Crystals of space group Im-3m and their densities: finding the one we needed

We had 11 crystals of space group Im-3m and wanted one with a density of 7.26 g/cm³, give or take 0.30 g/cm³. Each candidate took its own PBEsol calculation in Quantum ESPRESSO, one after the other. The table below gave the mean atomic mass of each candidate, known before the search started.

| candidate | mean atomic mass (u) |
|---|---|
| Hf4Co7Ge6 | 92 |
| Al7Pd3 | 51 |
| Zr4Co7Ge6 | 71 |
| LiMg4B3N6 | 16 |
| Ti4Co7Ge6 | 61 |
| Li4Pt | 45 |
| Nb3Au5 | 158 |
| Al3Ni4Sn | 54 |
| TiRu4Si3 | 67 |
| Al4Ni3Rh | 48 |
| Mn3Co5 | 57 |

The choice was guided by earlier results for crystals of space group Im-3m, where those with a higher mean atomic mass mostly also had a higher density.

The search began with Hf4Co7Ge6, at 11.20 g/cm³.

The value was too high. Next came Al7Pd3, a crystal with a lower mean atomic mass (51 u), and it gave 5.12 g/cm³.

A straight line through the last two results put the target at a mean atomic mass of about 65 u. Of the crystals left, TiRu4Si3 came nearest, with 67 u, and it gave 8.82 g/cm³.

From the last two results, a straight line gave about 60 u as the mean atomic mass to aim for. Among the remaining crystals Ti4Co7Ge6 was closest, at 61 u, and it gave 8.00 g/cm³.

That was too high, so the next crystal had a lower mean atomic mass. It was Al3Ni4Sn, with 54 u, and it gave 7.13 g/cm³.

That matched 7.26 g/cm³, which made this the crystal we had been after.